# Searching crystals that contain zinc for a target effective electron mass

The search covers 10 crystals that contain zinc and seeks an effective electron mass of 0.22 mₑ, within 0.01 mₑ, using PBE in CP2K for one candidate after another. Before these calculations, a relaxation with r2SCAN fixed the crystal structures.

The table below lists the band gap for each candidate, taken from earlier calculations.

| candidate | structure | band gap (eV) |
|---|---|---|
| Mg4Zn3O7 | C2/m | 2.24 |
| Mg3Zn5Se8 | Pm | 1.69 |
| Ca5ZnO6 | P-6m2 | 2.39 |
| HfZn4SiO8 | I-4 | 2.50 |
| MgZnCdO3 | Cm | 0.82 |
| Mg3Zn2Cd3Se8 | Pm | 1.20 |
| ZnHgS2 | P6_3mc | 0.39 |
| Zn3Se2S | Cmc2_1 | 1.58 |
| Mg3Zn2Cd3Te8 | Pm | 1.11 |
| ZnS | P6_3mc | 2.15 |

Earlier results for crystals that contain zinc show that those with a larger band gap mostly have a larger effective electron mass. This guides the choice of candidates. The first candidate is Mg3Zn2Cd3Se8. Its effective electron mass is 0.11 mₑ. That is too low, so the next candidate has a larger band gap: Zn3Se2S, with a band gap of 1.58 eV. It gives 0.12 mₑ. Since the value lies below the target, the search picks Mg4Zn3O7, whose band gap of 2.24 eV is larger. It gives 0.29 mₑ. A linear estimate from the last two results places the target near a band gap of 1.97 eV. The closest candidate left is ZnS, at 2.15 eV, which yields 0.17 mₑ. After four runs, the search stops with no crystal found. The results and the guiding rule give the wanted crystal a band gap between 2.15 eV and 2.24 eV, yet none of the untried candidates lies there. ZnS comes closest, with 0.17 mₑ.